Among 10 crystals of four elements, which one has a volume per atom of 11.9 Å³ (within 0.1 Å³)? We compute candidates singly with WC in Quantum ESPRESSO. The mean atomic mass is known beforehand for every candidate, as the table shows.

```
candidate           mean atomic mass (u)
CuAgPdBi (F-43m)                   121.7
LaYAl2O6 (R32)                      37.8
Ta2V2CN (P3m1)                      81.6
TaWSiC (P3m1)                      101.2
K2TaNbO6 (Fm-3m)                    44.8
CaZr2PbO6 (Pmm2)                    52.6
Ta2Nb2CN (P3m1)                     95.6
Ba2TiTaO6 (Fm-3m)                   59.9
La2ScAlO6 (R-3)                     44.6
ZrNbPb2O6 (P4/mmm)                  69.5
```

Earlier results on crystals of four elements guide the search. In that group, crystals whose mean atomic mass is higher mostly have a larger volume per atom.

First we compute Ta2Nb2CN and find a volume per atom of 13.6 Å³. That is too high, so we take a crystal with a lower mean atomic mass: ZrNbPb2O6, with 69.5 u. It gives 13.8 Å³. This result for ZrNbPb2O6 departs from the target despite its mean atomic mass, so the rule of thumb has limits. The search goes on. Since the value is too high, we choose LaYAl2O6, with a lower mean atomic mass of 37.8 u, and obtain 10.5 Å³. A linear estimate from the last two results suggests a mean atomic mass of roughly 51.2 u. The closest remaining candidate is CaZr2PbO6 (52.6 u), which yields 14.2 Å³. A straight line through the last two results places the target at a mean atomic mass of about 43.4 u. Among the remaining candidates, La2ScAlO6 comes nearest, with 44.6 u, and gives 11.9 Å³. The result satisfies the target 11.9 Å³, so the search ends here. It takes five runs.